It was to be determined which of 8 crystals of space group C2 has a band gap of 0.689 eV within 0.100 eV. Candidates were calculated one after the other using VASP at the LDA level. The crystal structures had been relaxed beforehand with PBE.

The mean atomic mass, already known for each candidate, is listed in the following table.

```
candidate   mean atomic mass (u)
MgZn3Cd2O6                  45.1
ScInSi2O7                   29.8
Hg4GeSnSe8                 116.1
Sn3Se2O4                    64.2
Ti2Si3Ge                    42.1
Si2GeSnO8                   31.3
YAl4GaN6                    29.2
Sc4Se2SO3                   41.8
```

For crystals of space group C2, it was found earlier that the band gap is mostly smaller where the mean atomic mass is higher. This trend is used in selecting candidates.

A first calculation for Si2GeSnO8 gave 3.144 eV. Since the last result was too high, a candidate with a higher mean atomic mass was taken. For Sn3Se2O4 (64.2 u), 0.565 eV was obtained. A result below the target was obtained, so MgZn3Cd2O6 was selected, having a lower mean atomic mass of 45.1 u. The calculation gave 0.472 eV. For MgZn3Cd2O6, the deviation from the target increased, in contradiction to the rule of thumb. Factors other than the mean atomic mass must contribute, and further candidates were considered. A result below the target was obtained, so Sc4Se2SO3 was selected, having a lower mean atomic mass of 41.8 u. The calculation gave 0.681 eV. This crystal is therefore the one that was sought, and the search is ended.